### Matching a required formation energy within crystals of space group Pmmm

This memo covers a search through 14 crystals of space group Pmmm for a formation energy of -0.64 eV/atom, with a tolerance of 0.10 eV/atom. I run AM05 calculations in SIESTA 5.4.2 on one candidate at a time. I collected the mean nearest-neighbour distance of the candidates from earlier calculations in the following table.

\begin{tabular}{lr}
\hline
candidate & mean nearest-neighbour distance (Å) \\
\hline
Hf3TiN4 & 2.2041 \\
Zr2TiNbN4 & 2.2024 \\
NbWMo2Ge8 & 2.6941 \\
LiLaCdP2 & 2.6248 \\
ZrHfSiGeO8 & 1.9308 \\
LiLaCdSb2 & 2.9998 \\
NbV2WGe8 & 2.6646 \\
HfGe3F10 & 2.2382 \\
TiNbMo2N4 & 2.1256 \\
HfSn3F10 & 2.3034 \\
TiGeO4 & 1.9218 \\
ZrSiGe2O8 & 1.8912 \\
Ta2NbWGe8 & 2.7338 \\
Hf2NbWGe8 & 2.7639 \\
\hline
\end{tabular}

Earlier results for crystals of space group Pmmm show that those with a larger mean nearest-neighbour distance mostly have a higher formation energy. I used this to guide the choice. First run: ZrSiGe2O8, giving -2.15 eV/atom. The value lies below the target, which points to a larger mean nearest-neighbour distance. The next candidate is HfSn3F10, with 2.3034 Å, and it yields -2.84 eV/atom. Contrary to the rule, HfSn3F10 ends up further from the target. Mean nearest-neighbour distance does not decide everything, and the search goes on. Since the result is below the target, I picked a crystal with a larger mean nearest-neighbour distance: LiLaCdSb2, at 2.9998 Å. It gives -0.60 eV/atom. That is within tolerance of the target, so this is the crystal the search was for.